## Biaxial strain in its plane as a control on the minimum direct gap of Bi2Te2Se (single layer)

Using PBEsol in GPAW, we look for the biaxial strain in its plane that brings the minimum direct gap of Bi2Te2Se (single layer) to 1.21 eV, within 0.01 eV. Here the calculation accepts only a few settings, namely -2, -1, 0, +1 and +2 %.

A first calculation at 0 % gives 1.16 eV. The result is below the target. To find the direction, we run at +2 % as well, and obtain 1.07 eV. A linear estimate from the last two runs points to about −1.1 %. We run at −1 %, the closest setting we have, and get 1.21 eV. We are now within the tolerance, so no further run is needed. The search takes three runs in total.